This search concerns MnNiTe2 (P-3m1): which thickness of a film with (10-10) faces gives a density of states near the Fermi level of 0.70 states/eV per atom, within 0.01 states/eV per atom? Each run is a PBE calculation in VASP. Only the settings 3.5, 7, 10.5 and 14.1 Å are available, so the search is limited to these values.

We start at 14.1 Å and get 0.55 states/eV per atom. The value from the first run, made at the extreme setting, is too low. With only one direction left, we take 10.5 Å next. The result is 0.57 states/eV per atom. Right direction, but still short. Going on to 7 Å gives 0.64 states/eV per atom. The value moved toward the target without reaching it, so we continue to 3.5 Å and get 0.70 states/eV per atom. This is within the tolerance, so the search ends here.